Sequential HSE06@PBE calculations in GPAW are used to identify, among 10 crystals that contain tellurium, a crystal with a band gap of 1.12 eV within 0.08 eV. Structural relaxation was performed with PBEsol before the property calculations. For guidance, the already known mean atomic mass of the candidates is tabulated below.

| candidate | structure | mean atomic mass (u) |
|---|---|---|
| Mg4TeSe2S | Pm | 52 |
| MgCd3TeSe3 | P3m1 | 91 |
| Cd8Te6SeS | Cm | 111 |
| Cd3HgTe4 | Pm | 131 |
| KNaTe | P4/nmm | 63 |
| BaSrTe2 | P4/mmm | 120 |
| GaTlTeSe | P4/mbm | 120 |
| Rb3Ga4TlTe4Se4 | C222 | 98 |
| Mg7CdTe2S6 | P3m1 | 46 |
| Ge3Sn2Te4Se | Cm | 104 |

Earlier results for crystals that contain tellurium show that a higher mean atomic mass mostly accompanies a smaller band gap. This trend guides the choice of candidates.

For KNaTe, the first candidate, the calculated band gap is 2.80 eV. This is above the target, so the next candidate has a higher mean atomic mass: BaSrTe2, with a mean atomic mass of 120 u. It gives 2.22 eV. Since the result is too high, the next candidate has a higher mean atomic mass. Cd3HgTe4, with 131 u, gives 1.07 eV. This crystal meets the criterion. The search ends after three runs.